For Sc3Al3In2N8 (C2/m), the shear strain between [100] and [010] was sought at which the minimum direct gap equalled 1.54 eV to within 0.01 eV. The minimum direct gap was calculated with PBEsol using GPAW. The calculations were restricted to 0, +1.12, +2.25 and +3.38 %, and no other settings were available.

Starting at 0 %, the calculation gave a value of 1.59 eV.

Because the opening run sat at an extreme of the range and its result exceeded the target, the search continued from the one side left open. Setting +1.12 % was tried next and yielded 1.58 eV.

Although the previous step moved towards the target, it fell short, and a run at +2.25 % followed. The result was 1.55 eV.

The run at +2.25 % gave 1.55 eV, which met the target of 1.54 eV, so the search concluded after three runs.

The runs were made in the order shown in the table below.

```
strain (%)  minimum direct gap (eV)
0                              1.59
1.12                           1.58
2.25                           1.55
```